## Screening of crystals of space group P31m for a target effective electron mass

Which of 8 crystals of space group P31m has an effective electron mass of 0.055 mₑ, within 0.010 mₑ, is determined by calculating the effective electron mass for one candidate at a time with r2SCAN in GPAW.

Earlier calculations give the minimum direct gap of every candidate, as listed in the following table.

```
candidate       minimum direct gap (eV)
Mg5ZnO6                            3.71
Ca6Bi3Br2Cl                        1.50
Ca6Sb3Br2Cl                        1.89
Ca6P3Br2Cl                         2.52
GeSn6C5                            0.42
Ga6SbAs5                           0.61
Mg3Si2GeN6                         1.47
ZnBe5Cd3Hg3S12                     1.24
```

The choice is guided by earlier results for crystals of space group P31m, in which a larger minimum direct gap mostly came with a larger effective electron mass. For Ca6Sb3Br2Cl, the first candidate, an effective electron mass of 0.354 mₑ is obtained. With the result too high, Ga6SbAs5 is calculated next, as its minimum direct gap of 0.61 eV is smaller. The value obtained is 0.060 mₑ. The crystal sought is thereby found, and no further candidates are examined.